To find the biaxial strain in the (010) plane that brings the mean nearest-neighbour distance of Ba2HfTiO6 (Pmm2) to 2.131 Å within 0.001 Å, runs with PBEsol in VASP are made at several settings. Runs could be performed at -3, -1.5, 0, +1.5 and +3 % and at no other settings.

A first calculation at -1.5 % gives 2.125 Å. The value so far was too low. Since stretching a crystal usually moves its atoms apart, the next run moved to +1.5 %, which gave 2.139 Å. The last two runs, joined by a straight line, point to about -0.2 %. The closest available setting, 0 %, gives 2.132 Å. The result falls within the tolerance, which concluded the search.